At which share of Se replaced by Te does the lattice parameter b of WMoSe3S (Pmn2_1) come to 12.61 Å, within 0.05 Å? Calculations with PBE+D3(BJ), run in VASP, are used to settle this. Runs are possible only at the following settings: 0, 33.3, 66.7, 83.3 and 100 %.

The initial run is made at 33.3 % and returns 13.08 Å. This is too high, and a single run does not show which way the setting should move, so a second run follows at 83.3 %. It gives 13.47 Å. The last step moved the value the wrong way, so the next run is at 0 %, on the other side, and gives 12.64 Å. This result lies within the tolerance around the target of 12.61 Å, so the search stops here after three runs.